TiO2 (anatase): choice of biaxial strain in the plane normal to [001] for a target shortest interatomic distance

At what biaxial strain in the plane normal to [001] does the shortest interatomic distance of TiO2 (anatase) reach 1.920 Å, within 0.002 Å? Calculations with PBEsol in the unnamed plane-wave code answer this. The choice of setting is limited to -3, -2.4, -1.8, -1.2, -0.6 and 0 %.

First run: 1.928 Å at 0 %. The value so far is too high. It is known that stretching a crystal usually moves its atoms apart. The next setting is therefore −0.6 %. It gives 1.920 Å. This lies close enough to the target of 1.920 Å. The search stops after two runs.